For InCuO2 (R-3m), the pressure yielding an elastic constant C11 of 206 GPa to within 1 GPa is sought. PBEsol calculations with Quantum ESPRESSO 7.5 are used for this purpose. The accessible settings were limited to 0, 1.5, 3 and 6 GPa, and no intermediate values were considered.

At 3 GPa, a value of 195 GPa is obtained. This falls short of the target, and with only one run available the direction of change is unknown. A run at 6 GPa gives 206 GPa. With this value, the target of 206 GPa is reached within the tolerance after two runs, and the search was stopped.